It is to be determined which of 10 crystals of space group Pc that contain tellurium reaches a formation energy of -0.213 eV/atom, with a tolerance of 0.020 eV/atom. The calculations are run one candidate at a time in VASP, with r2SCAN. The mean atomic mass is already known for each candidate and is listed below.

```json
[
  {"candidate": "Ga2Cu2Te3S", "mean atomic mass (u)": 85},
  {"candidate": "ZrWTe4", "mean atomic mass (u)": 131},
  {"candidate": "AlGaAg2Te4", "mean atomic mass (u)": 103},
  {"candidate": "InAgTeSe", "mean atomic mass (u)": 107},
  {"candidate": "Na2AlGaTe4", "mean atomic mass (u)": 82},
  {"candidate": "Li2AlGaTe4", "mean atomic mass (u)": 78},
  {"candidate": "Ga2CuAgTe3Se", "mean atomic mass (u)": 97},
  {"candidate": "Ag4TeSe", "mean atomic mass (u)": 106},
  {"candidate": "AlGaCu2Te4", "mean atomic mass (u)": 92},
  {"candidate": "Cd2Pb2TeSe2S", "mean atomic mass (u)": 120}
]
```

Earlier results for crystals of space group Pc that contain tellurium show that those with a higher mean atomic mass mostly have a higher formation energy. This was used to guide the choice of candidates. The first candidate is Ga2CuAgTe3Se, for which -0.351 eV/atom is obtained. With the result below the target, InAgTeSe is calculated next, as its mean atomic mass of 107 u is higher. This yields -0.437 eV/atom. The rule of thumb is not followed by InAgTeSe, whose result lies further from the target. Other factors than the mean atomic mass must play a part, and the search is continued. With the result below the target, Cd2Pb2TeSe2S is calculated next, as its mean atomic mass of 120 u is higher. This yields -0.596 eV/atom. Against the rule of thumb, Cd2Pb2TeSe2S led further from the target, which shows that more than the mean atomic mass matters. The search is continued nonetheless. Since the value is too low, a higher mean atomic mass is looked for. ZrWTe4 (131 u) is chosen and gives -0.223 eV/atom. The search is complete at this point. The crystal sought is this one, found after four runs.